**Finding a crystal with a set band gap among crystals that contain tellurium**

Which of 10 crystals that contain tellurium has a band gap of 0.62 eV, within 0.05 eV? The search answers this by calculating one candidate at a time with OFR2 in VASP. Before these calculations, all structures were relaxed with HSE06.

Each candidate appears below with its known mean atomic mass.

```
candidate    structure  mean atomic mass (u)
AlGa3Ag4Te8         C2                105.53
Ga2TeSe2            P1                 85.00
Ga4Te5Se            P1                 99.59
Ga2Te3              Cc                104.45
Zn3TeS2         Cmc2_1                 64.64
ZnCu2SiTe4       I-42m                 91.37
ZnTe          wurtzite                 96.49
Zn6TeS5           P31m                 56.68
Zn6Te5S           P31m                 88.53
Ga2Te2Se            Cc                 94.72
```

Among crystals that contain tellurium, a higher mean atomic mass mostly goes with a smaller band gap. The search uses this to pick candidates.

The first candidate is Zn3TeS2. Its band gap comes out as 1.87 eV.

The value is above the target. The next candidate should have a higher mean atomic mass. AlGa3Ag4Te8 has 105.53 u, and it gives 0.63 eV.

This value is close enough to the target. No further crystal is checked.